The question was what number of layers brings the minimum direct gap of MgCl2 (CdI2 type) to 7.437 eV, give or take 0.020 eV. I searched for the answer with HSE06@PBE in GPAW. Before these calculations I had relaxed the crystal structures with rev-vdW-DF2. Runs are possible only at 1, 2, 3 and 4 layers.

I began with 3 layers, which gave 7.132 eV. The value was below the target. Since a single run doesn't show the direction, I made a second one at 2 layers, which gave 7.306 eV. The last step went the right way but not far enough, so I went on to 1 layer. It gave 7.441 eV. This is close enough to 7.437 eV, and the search ended with that run.